Objective: find the thickness of a film with (110) faces at which the band gap of MgSiAs2 (I-42d) reaches 0.375 eV within 0.030 eV. Each run is a WC calculation in SIESTA. Prior to these calculations, all structures were relaxed with PBEsol. Runs are available only at the following settings: 6.3, 8.4, 10.5 and 12.6 Å.

Run 1, at 8.4 Å: 0.883 eV. This is above the target. One run does not show in which direction to move, so a second run is made at 12.6 Å. It gives 0.972 eV. Direction wrong. Next run on the opposite side, at 6.3 Å: 0.388 eV. This is within the tolerance, and the search ends.